## The shear strain between [1-100] and [0001] at which SiC (P6_3mc) reaches a target band gap

At which shear strain between [1-100] and [0001] does the band gap of SiC (P6_3mc) come to 2.569 eV? We accept results within 0.010 eV. The calculations use r2SCAN in VASP 6.6.1. Only the following settings are possible for the runs: 0, +1.2, +2.4 and +3.6 %.

The first result, at +2.4 %, is 2.500 eV.
This is too low. One run does not show which way to go. So we make a second run at 0 %. It gives 2.610 eV.
A straight line through the last two runs reaches the target at about +0.9 %. The nearest setting we can use is +1.2 %. It gives 2.571 eV.
This is within the tolerance, and the search is finished.